The runs below search 10 crystals of space group I-4m2 that contain nitrogen for one with a band gap of 0.77 eV, within 0.05 eV. Candidates are taken in turn, and each is calculated with PBEsol in FLEUR MaX-R8.1. The crystal structures used here had already been relaxed with r2SCAN before these calculations were run. Each candidate's mean atomic mass was already known, and these values are collected below.

<table>
<tr><th>candidate</th><th>mean atomic mass (u)</th></tr>
<tr><td>Al2InAs2N</td><td>55.4</td></tr>
<tr><td>Hf4CN2</td><td>107.7</td></tr>
<tr><td>ScAlIn2N4</td><td>44.7</td></tr>
<tr><td>ScAl2InN4</td><td>33.7</td></tr>
<tr><td>Zr4CN2</td><td>57.8</td></tr>
<tr><td>Lu2ScInN4</td><td>70.7</td></tr>
<tr><td>YScIn2N4</td><td>52.4</td></tr>
<tr><td>Al3As2N</td><td>40.8</td></tr>
<tr><td>Zr2Hf2CN2</td><td>82.8</td></tr>
<tr><td>Y2ScInN4</td><td>49.2</td></tr>
</table>

In earlier results for crystals of space group I-4m2 that contain nitrogen, a smaller band gap mostly appears together with a higher mean atomic mass, and the search used this relation to decide which candidates to calculate. The search begins with Al2InAs2N, and the calculation gives 0.00 eV. That result is too low, so the next candidate is a crystal with a lower mean atomic mass: ScAl2InN4, whose mean atomic mass is 33.7 u. It gives 1.90 eV. The last two results, joined by a straight line, point to a mean atomic mass of about 46.6 u. Since ScAlIn2N4 comes nearest among those left, with 44.7 u, it is calculated next and gives 0.78 eV. With this the search ended, since this crystal meets the target of 0.77 eV, after three runs in total.